# The pressure at which Si4GeC5 (R3m) reaches a given mean nearest-neighbour distance

The question here is what pressure brings the mean nearest-neighbour distance of Si4GeC5 (R3m) to 1.882 Å, within 0.001 Å. Runs with rev-vdW-DF2 in VASP 6.6.1 are used to find it. Calculations exist at 0, 1.5, 3 and 6 GPa. Settings in between were not run.

The search starts at 0 GPa, where the result is 1.893 Å. Because pressure usually brings the atoms closer together, a value that is too high tells us which side to search next. The next setting is 1.5 GPa, with a result of 1.887 Å.

Following a straight line through the two most recent runs, the target would be met at roughly 2.8 GPa. At 3 GPa, the nearest setting, the result is 1.882 Å. Since this falls within the tolerance, the search is complete.